Which strain along the line at right angles to a shortest lattice vector under uniaxial stress gives the mean nearest-neighbour distance we want for MnCdCl4 (single layer)

Goal: find the strain along the line at right angles to a shortest lattice vector under uniaxial stress that brings the mean nearest-neighbour distance of MnCdCl4 (single layer) to 2.5794 Å, give or take 0.0010 Å. Method: PET-OMat-S, code: UPET 0.3.1. Only -2, -1, 0, +1 and +2 % are available as settings for a run.

We start at +1 % and get 2.5838 Å.
The value so far is too high. Since stretching a crystal usually moves its atoms apart, the next setting to try is -1 %, which gives 2.5741 Å.
The linear estimate from the two latest results is about +0.1 %. At 0 %, the nearest available setting, the result is 2.5791 Å.
That is within the tolerance, so the search ends here.